To find an electronic permittivity of 2.560, within 0.100, among 12 crystals that contain oxygen, we evaluate the candidates one at a time with PBE in VASP.

Previous calculations fix the band gap of every candidate. The table below gathers these results.

| candidate | structure | band gap (eV) |
|---|---|---|
| TiSnO4 | Pmma | 2.7 |
| SrSO3 | P2_1/m | 4.5 |
| Li2ScAlO4 | P-3m1 | 3.5 |
| NaLaTi2O6 | P4/mmm | 1.9 |
| BaSrTiSnO6 | Pmm2 | 2.4 |
| AgBiO2 | R-3m | 0.9 |
| YAuO2 | P6_3/mmc | 2.8 |
| RbKAl2Ge2O8 | P3 | 3.7 |
| MgGa4CdO8 | F-43m | 2.1 |
| KNaO | half-Heusler | 1.7 |
| Li8Se3O | Pm-3m | 2.4 |
| TlClO4 | F-43m | 4.6 |

The choice follows a trend from earlier results for crystals that contain oxygen: those with a larger band gap mostly have a lower electronic permittivity.

The first candidate is SrSO3, and its electronic permittivity is 3.068. That is too high, so the next candidate has a larger band gap: TlClO4, at 4.6 eV. It gives 2.513. This crystal is the one the search looks for, so the search ends.